## Biaxial strain in the (111) plane as a means of setting the mean nearest-neighbour distance of TiNbCo4 (F-43m)

The question taken up next concerns TiNbCo4 (F-43m): which biaxial strain in the (111) plane gives it a mean nearest-neighbour distance of 2.4713 Å, to within 0.0020 Å? It is settled by calculations with MACE-MPA-0 in MACE 0.3.16. Calculations are available at 0, +1.2, +2.4 and +3.6 % and at no other settings.

The search opens with a run at 0 %, which gives 2.5104 Å. Too high a value from the first run, made at the end of the available range, leaves only one direction open. The next run therefore uses +2.4 % and gives 2.4841 Å. A linear estimate from the last two results puts the target near +3.6 %. The closest setting that can be used is +3.6 %, where the result is 2.4725 Å. The target of 2.4713 Å is thereby met within the tolerance, after three runs in all.

The complete sequence of runs, as carried out, is summarised in the following table.

| strain (%) | mean nearest-neighbour distance (Å) |
|---|---|
| 0 | 2.5104 |
| 2.4 | 2.4841 |
| 3.6 | 2.4725 |